Locating the strain along [001] under uniaxial stress that yields a desired transverse strain for Ti3W4 (Fmmm)

We determine the strain along [001] under uniaxial stress at which Ti3W4 (Fmmm) attains a transverse strain of 0.211 % to within 0.040 %, using EAM in LAMMPS 22 Jul 2025. Runs can be carried out only at -1.6, -0.8, +0.8 and +1.6 %, with no intermediate settings.

A first calculation at +1.6 % returns -0.349 %. -0.8 % is chosen next because the value is too low and a crystal that is stretched in one direction usually shrinks across it. This run gives 0.188 %. The result is close enough to the target of 0.211 %, so no further runs are needed.